Which of 13 films with (110) faces has an electron affinity of 2.34 eV, within 0.09 eV? To answer this, the electron affinity was calculated one candidate at a time using WC in SIESTA. The geometries were not relaxed as part of these calculations, but had been relaxed beforehand with PBE. The band gap of each candidate is already known from earlier calculations and is listed in the table below.

```
candidate        crystal structure                     film  band gap (eV)
HfReTe2S2(110)                Imm2                    5.3 Å           0.46
AlP(110)               zinc blende                   13.6 Å           0.96
Y2Si2SO6(110)                    –   11 Å, S at the surface           4.18
CaMgGe(110)           half-Heusler                   14.4 Å           0.75
SnC(110)               zinc blende          7.2 Å, H-capped           2.16
HfTiNi2Sn2(110)             Pmn2_1                    3.8 Å           0.16
HfSnS4(110)                 I4_1/a                    8.8 Å           0.91
SiSe2(110)                   I-42d                   10.6 Å           1.97
Y2Si2SeO6(110)                   –  11 Å, Se at the surface           3.89
SiGe(110)              zinc blende         21.8 Å, H-capped           0.78
Ba2ZnMoO6(110)               Fm-3m                    8.7 Å           1.56
Y2Si2O7(110)                     –   11 Å, O at the surface           4.33
SiGeSn2(110)                  Imm2          4.1 Å, H-capped           2.40
```

Since earlier results for films with (110) faces show that a larger band gap generally comes with a smaller electron affinity, this was used as a guide in the search.

The search begins with Y2Si2O7(110), for which the calculation gives 1.88 eV. The result is too low, which points to a smaller band gap. The next candidate is therefore Y2Si2SeO6(110), with a band gap of 3.89 eV, and it gives 2.52 eV. Drawing a straight line through the last two results, the target would be reached at a band gap of about 4.01 eV, so the nearest remaining candidate, Y2Si2SO6(110) (4.18 eV), was calculated next and gives 2.32 eV. This meets the target of 2.34 eV within the tolerance, so the search ends with this crystal after three runs.